The goal is a mean nearest-neighbour distance of 1.698 Å, within 0.040 Å, for C (diamond), and the setting we vary is the share of C replaced by Si. All runs use PBEsol in GPAW 26.7.0. Because runs can only be done at 0, 25, 62.5, 75 and 100 %, the question has to be settled at one of these settings.

The first run, at 100 %, gives 2.356 Å. The first run used the setting at the very end of the range, and its result came out too high. That leaves only the settings on one side of it, so the next run used 62.5 %, which gave 1.988 Å. From a straight line through the previous two points, the target should lie at roughly 33 %. Running at the nearest setting, 25 %, gives 1.685 Å. With that, the result sits within the tolerance of the target, and the search closes after three runs.

Here is the full list of runs from this page, kept in the order we ran them.

```
share replaced (%)	mean nearest-neighbour distance (Å)
100	2.356
62.5	1.988
25	1.685
```